### Searching crystals of space group P3 for a given band gap

The band gap is to be 3.04 eV, within 0.10 eV, for one of 10 crystals of space group P3. Candidates are calculated singly with PBE, using GPAW 26.7.0. The crystal structures had previously been relaxed with PBEsol.

The mean atomic mass, already known for each candidate, is listed below.

| candidate | mean atomic mass (u) |
|---|---|
| Mg6TeSeS4 | 40.1 |
| TaNbVN3 | 61.1 |
| Na4TeSeO6 | 32.9 |
| Si3GeO8 | 23.7 |
| MgZn4CdO6 | 41.2 |
| WSiGe2O8 | 40.4 |
| Si2GeSnO8 | 31.3 |
| Si3SnO8 | 27.6 |
| KNaTeO3 | 39.6 |
| MgZnCdHgS4 | 66.4 |

Earlier results suggest that, for crystals of space group P3, a higher mean atomic mass usually comes with a smaller band gap, so we choose accordingly.

The calculation for Si3SnO8, taken first, gives 3.47 eV. The result is too high, so a crystal with a higher mean atomic mass comes next: Si2GeSnO8, with a mean atomic mass of 31.3 u. It gives 2.95 eV. That matches the target within the tolerance, and the search is complete after two runs.